**Tuning the biaxial strain in the (0001) plane to reach a chosen mean nearest-neighbour distance in Sn3N4 (P6_3/m)**

Here is the question. At which biaxial strain in the (0001) plane does the mean nearest-neighbour distance of Sn3N4 (P6_3/m) reach 2.0170 Å, within 0.0010 Å? We answer it with r2SCAN calculations in VASP 6.6.1. The catch is that runs exist for -3, -2, -1 and 0 % and for nothing in between.

The search begins at 0 %, which gives 2.0321 Å. The value came out too high. What we know is that stretching a crystal usually moves its atoms apart. So -1 % is the sensible next step. It gives 2.0242 Å. Use the last two points for a linear estimate. That gives about -1.9 %. The available setting nearest to it is -2 %, with 2.0167 Å. That result falls inside the tolerance. The search ends here, with three runs in total.